Goal: a band gap of 0.74 eV for AlIn5P6 (Pm), within 0.01 eV, by choice of biaxial strain in the (001) plane. The runs are done with PBE in VASP. The calculations can be set up for the following settings and no others: -0.5, 0, +0.5 and +1 %.

A first run at +1 % returns 0.70 eV. The first result, taken at an end of the range, was too low. This leaves only one direction open. Running with +0.5 % gives 0.74 eV. The target is reached at +0.5 %, with 0.74 eV. This took two runs.